The question: at which strain along [1-100] under uniaxial stress does the mean nearest-neighbour distance of LaYO3 (P3m1) reach 2.3297 Å, within 0.0007 Å? We answer it with PBE calculations in VASP. The setting is limited to a fixed set. It can take -2.25, -1.5, -0.75 and 0 %, and nothing in between.

We start at 0 %. The result is 2.3334 Å.

The value so far is too high. Since stretching a crystal usually moves its atoms apart, the next setting is −0.75 %. It gives 2.3293 Å.

The tolerance is met, and no further run is needed.